## On the biaxial strain in the (001) plane required for a prescribed minimum direct gap of SiO2 (rutile)

This study seeks the biaxial strain in the (001) plane that brings the minimum direct gap of SiO2 (rutile) to 6.37 eV, within 0.04 eV, by means of r2SCAN calculations with VASP. All calculations were performed on structures previously relaxed at the PBEsol level. In the present work, only the settings -2, -1, 0, +1 and +2 % were accessible to calculation.

An initial calculation at +1 % yields 6.13 eV. The result falls short of the target. As the direction of the dependence is not yet known, a further run at +2 % is performed, yielding 5.98 eV. The straight line through the preceding two runs meets the target at roughly -0.6 %. At the nearest available setting, -1 %, the result is 6.49 eV. A linear estimate based on the last two runs places the target near -0.3 %. The closest available setting is 0 %, which yields 6.31 eV. The target of 6.37 eV lies between the results for -1 % and 0 %, which are neighbouring settings, but neither result falls within the tolerance. The closer of the two is 0 %, at 6.31 eV. Linear interpolation between them reaches the target at approximately -0.3 %.